The question addressed here is at which biaxial strain in the (0001) plane the band gap of MgZnO2 (P-6m2) comes to 1.42 eV within 0.02 eV. Calculations with PBEsol in VASP provide the answer. Calculations are available only at the settings -3, -2, -1 and 0 %.

Starting at 0 %, the calculation returns 1.16 eV. The value from the first run, made at the end of the available range, is too low. The search accordingly moves to the settings that remain on one side, beginning with -2 %, which gives 1.35 eV. Following a straight line through the two latest results leads to about -2.7 %. The nearest setting, -3 %, produces 1.46 eV. The search concludes without success. The target of 1.42 eV lies between the values for the adjacent settings -3 % and -2 %, and both miss it by more than the tolerance. The closer value, 1.46 eV, belongs to -3 %. A linear estimate puts the required setting at about -2.6 %.